## Searching crystals of space group Imm2 for a chosen maximum zone-centre phonon frequency without LO shift

We had 12 crystals of space group Imm2 and wanted one with a maximum zone-centre phonon frequency without LO shift of 944 cm⁻¹, give or take 30 cm⁻¹. Each candidate took its own PET-MAD-S 1.6 calculation in UPET, one after the other. From earlier calculations we already had the volume per atom of each candidate, listed below.

| candidate | volume per atom (Å³) |
|---|---|
| SnPb2TeSe2 | 30.824 |
| Al3GaInP5 | 21.436 |
| B5As3N2 | 10.222 |
| Al3GaInSb5 | 30.452 |
| Hg3Pb2Te4Se | 37.283 |
| CsRbSnI5Br | 42.888 |
| SrAl2Ga2 | 21.421 |
| NaNO2 | 13.010 |
| CaGe6N8 | 13.703 |
| AlGa2SbAs2 | 24.869 |
| AlGa2AsP2 | 21.136 |
| Zn4CdTe4S | 27.777 |

We relied on a trend from earlier results for crystals of space group Imm2: a larger volume per atom mostly came with a lower maximum zone-centre phonon frequency without LO shift.

The search began with SnPb2TeSe2, at 121 cm⁻¹. It was too low, so we went for a crystal with a smaller volume per atom. That was B5As3N2, at 10.222 Å³, and it came out at 949 cm⁻¹. So this crystal was the one, and the search ended.